Which of 13 crystals of space group Cm has a band gap of 0.295 eV (tolerance 0.070 eV)? Candidates are evaluated sequentially with r2SCAN in GPAW. Crystal structures were relaxed beforehand with PBEsol. The candidates and their known mean atomic mass:

<table>
<tr><th>candidate</th><th>mean atomic mass (u)</th></tr>
<tr><td>Al2GaInN4</td><td>36.82</td></tr>
<tr><td>Zn4S3O</td><td>46.71</td></tr>
<tr><td>TaNb2W3C5</td><td>88.94</td></tr>
<tr><td>Na2HgSiTeSe3</td><td>79.90</td></tr>
<tr><td>AlGaIn2SbAs3</td><td>84.11</td></tr>
<tr><td>Cu2TeS</td><td>71.69</td></tr>
<tr><td>GaInP2</td><td>61.62</td></tr>
<tr><td>Ge3SnTe4</td><td>105.88</td></tr>
<tr><td>TlGeI2Br</td><td>122.14</td></tr>
<tr><td>Ca2Si2AsP2Br3</td><td>51.29</td></tr>
<tr><td>Ga6PN5</td><td>43.28</td></tr>
<tr><td>Al2Ga4AsP5</td><td>46.89</td></tr>
<tr><td>Cd4Se3S</td><td>89.83</td></tr>
</table>

Candidates are ordered using a trend found earlier for crystals of space group Cm, in which a higher mean atomic mass mostly goes with a smaller band gap. Starting with GaInP2, the band gap is 1.567 eV. Since the result is too high, the next candidate has a higher mean atomic mass. Ge3SnTe4, with 105.88 u, gives 0.264 eV. With this result, the crystal matching the target of 0.295 eV is found.